### Screening crystals of space group P6_3/mmc that contain phosphorus by Debye temperature

Task: which of 14 crystals of space group P6_3/mmc that contain phosphorus has a Debye temperature of 386.4 K, within 10.0 K? We calculate the Debye temperature with PBEsol in VASP, one candidate at a time. We already know the mean nearest-neighbour distance of every candidate from earlier calculations:

\begin{tabular}{lr}
\hline
candidate & mean nearest-neighbour distance (Å) \\
\hline
BaIn2P2 & 2.7436 \\
BaLiP & 2.8390 \\
Ca3BPO3 & 1.9484 \\
K3P & 3.2696 \\
SrCuP & 2.6173 \\
SrAgP & 2.7589 \\
Na3P & 2.8652 \\
KZnP & 2.6996 \\
BaAuP & 2.8039 \\
Li3P & 2.4578 \\
Li2CuP & 2.4242 \\
SrLiP & 2.7374 \\
SrAl2P2 & 2.5581 \\
Pb3BPO3 & 2.0329 \\
\hline
\end{tabular}

Which candidate comes next? For crystals of space group P6_3/mmc that contain phosphorus, earlier results help. A larger mean nearest-neighbour distance there mostly means a lower Debye temperature. We start with BaLiP. Its Debye temperature comes out as 317.6 K. This falls short. We try KZnP, with a smaller mean nearest-neighbour distance of 2.6996 Å. It gives 348.8 K. We draw a straight line through the last two results. It points to a mean nearest-neighbour distance of about 2.5316 Å. The closest remaining crystal is SrAl2P2 (2.5581 Å). Its result is 451.4 K. A straight line through the last two results puts the target at a mean nearest-neighbour distance of about 2.6477 Å. Of the crystals left, SrCuP comes nearest, with 2.6173 Å. It gives 381.8 K. This value is close enough to 386.4 K. We have found our crystal.